Screening crystals of space group P-3m1 by net spin moment per atom

Which of 13 crystals of space group P-3m1 has a net spin moment per atom of 1.393 μB, within 0.050 μB? We calculate the net spin moment per atom for one candidate at a time, with PBE in VASP 6.6.1.

The table below shows the mean nearest-neighbour distance for each candidate, taken from earlier calculations.

| candidate | mean nearest-neighbour distance (Å) |
|---|---|
| EuCd2As2 | 2.83 |
| CrWN2 | 2.09 |
| Li2CoNiO4 | 2.00 |
| Fe2Ni9Pt | 2.49 |
| LuMn2Sb2 | 2.78 |
| CrCuS2 | 2.45 |
| Fe3Co4Ni2Sn3 | 2.57 |
| SrTi2Si2 | 2.72 |
| Hg3Ru9B2C | 2.23 |
| Co5Cu | 2.47 |
| Ba2TiVS6 | 2.59 |
| MnCdTe2 | 2.96 |
| MgMnTe2 | 2.94 |

Among crystals of space group P-3m1, a larger mean nearest-neighbour distance mostly goes with a larger net spin moment per atom, as earlier results show. This guides our next pick.

1. CrWN2 goes first. It gives 0.032 μB.
2. Too low. EuCd2As2 has a larger mean nearest-neighbour distance, 2.83 Å. Its result is 1.394 μB.

This is the crystal we are looking for, so the search ends.